## A search among crystals that contain barium for a wanted formation energy

The task is to find, among 9 crystals that contain barium, one whose formation energy equals -1.6188 eV/atom within 0.0700 eV/atom. Calculations with PBEsol in VASP are done one candidate at a time.

We begin with known results. Earlier calculations provide the mean nearest-neighbour distance of each candidate, as listed below.

\begin{tabular}{lrr}
\hline
candidate & structure & mean nearest-neighbour distance (Å) \\
\hline
Ba2GePbF12 & C2/m & 2.05 \\
Ba2GeSe2S2 & P2\_1/m & 2.51 \\
BaCa2Sb2 & Cmc2\_1 & 3.19 \\
BaZn2AsP & P3m1 & 2.63 \\
BaCdSO & Cmcm & 2.43 \\
BaVSO2 & P4/mmm & 2.24 \\
Ba2CuMoSe6 & I4/m & 2.64 \\
Ba2TiRuO6 & Pmm2 & 2.14 \\
Ba2ZrHfP4 & P4mm & 2.62 \\
\hline
\end{tabular}

We draw on earlier results for crystals that contain barium. In these, a larger mean nearest-neighbour distance usually comes with a higher formation energy. The search is guided accordingly.

We begin with BaZn2AsP. The result is -0.6540 eV/atom. Too high. We move to a smaller mean nearest-neighbour distance and select BaVSO2, with 2.24 Å. There the value is -2.0402 eV/atom. The last two results define a straight line. It reaches the target at a mean nearest-neighbour distance of about 2.36 Å. Among those left, BaCdSO is closest, at 2.43 Å, and gives -1.6541 eV/atom. This is the crystal we were looking for.